Which of 13 crystals that contain ruthenium has a mean nearest-neighbour distance of 2.127 Å, within 0.030 Å? The mean nearest-neighbour distance is calculated with CHGNet 0.3.0 in the chgnet package, one candidate at a time. Already known for all candidates is the mean atomic mass, listed below.

```
candidate   structure  mean atomic mass (u)
Ru11Mo           Pmm2                   101
Ir2RuW           Pmm2                   167
NbRu3      Cu3Au type                    99
Cu3Ru2           R-3m                    79
Ba2TiRuO6      P4/mmm                    52
FeRuBi2O6          R3                    67
SrRuO3           Imma                    47
BaRu2As2       I4/mmm                    98
Ru4SiGe         P-6m2                    84
RuW7            Im-3m                   173
NbIr2RuO8        Cmm2                    59
RhRu7            Amm2                   101
RuSi            P2_13                    65
```

Earlier results for crystals that contain ruthenium show that those with a higher mean atomic mass mostly have a larger mean nearest-neighbour distance, which helps guide the choice.

1. The first candidate is RuSi, with a mean nearest-neighbour distance of 2.400 Å.
2. Above target. Next is Ba2TiRuO6, chosen for its lower mean atomic mass (52 u), and it gives 2.178 Å.
3. A straight line through the last two results puts the target at a mean atomic mass of about 49 u. Of the crystals left, SrRuO3 comes nearest, at 47 u, and gives 2.109 Å.

After three runs, the answer is SrRuO3, whose result of 2.109 Å meets the target of 2.127 Å.